Screening point defects in crystals that contain yttrium for a chosen defect formation energy

Goal: among 8 point defects in crystals that contain yttrium, find one whose defect formation energy is 1.57 eV within 0.07 eV. Calculations use PBEsol in the unnamed code, one crystal at a time.

Earlier calculations give the maximum shift of a host atom of each candidate. They are listed below.

```json
[
  {"candidate": "YGa3Pt", "crystal structure": "I-4m2", "defect": "Pt vacancy, cell of 24 atoms", "max. shift of a host atom (Å)": 0.223},
  {"candidate": "Y2GaInN4", "crystal structure": "R-3m", "defect": "In-on-Ga antisite, cell of 32 atoms", "max. shift of a host atom (Å)": 0.066},
  {"candidate": "YCu", "crystal structure": "CsCl type", "defect": "Cu-on-Y antisite, cell of 32 atoms", "max. shift of a host atom (Å)": 0.387},
  {"candidate": "LaYAl6", "crystal structure": "P-6m2", "defect": "Al vacancy (site 1 of 2), cell of 47 atoms", "max. shift of a host atom (Å)": 0.100},
  {"candidate": "Y2CS", "crystal structure": "R-3m", "defect": "Cu interstitial, cell of 29 atoms", "max. shift of a host atom (Å)": 0.229},
  {"candidate": "YIn5Co", "crystal structure": "P4/mmm", "defect": "Co vacancy, cell of 27 atoms", "max. shift of a host atom (Å)": 0.028},
  {"candidate": "Y2Mn2O7", "crystal structure": "Fd-3m", "defect": "Y vacancy, cell of 43 atoms", "max. shift of a host atom (Å)": 0.249},
  {"candidate": "Y2Al4FeGe2", "crystal structure": "I4/mmm", "defect": "Ge-on-Al antisite, cell of 36 atoms", "max. shift of a host atom (Å)": 0.059}
]
```

Earlier results show a trend for point defects in crystals that contain yttrium. A larger maximum shift of a host atom usually comes with a higher defect formation energy. We choose candidates with this in mind. We calculate the Al vacancy in LaYAl6 first and get 1.68 eV. Since the result is too high, the next candidate has a smaller maximum shift of a host atom: the Ge-on-Al antisite in Y2Al4FeGe2, at 0.059 Å, giving 0.08 eV. From the last two results, a straight line gives about 0.097 Å for the maximum shift of a host atom. We take the In-on-Ga antisite in Y2GaInN4 (0.066 Å) and get 0.36 eV. No crystal was found. The wanted maximum shift of a host atom should fall between 0.066 Å and 0.100 Å, going by the results and the rule behind the search. None of the remaining candidates falls there. The Al vacancy in LaYAl6 came closest, with 1.68 eV. The target was 1.57 eV.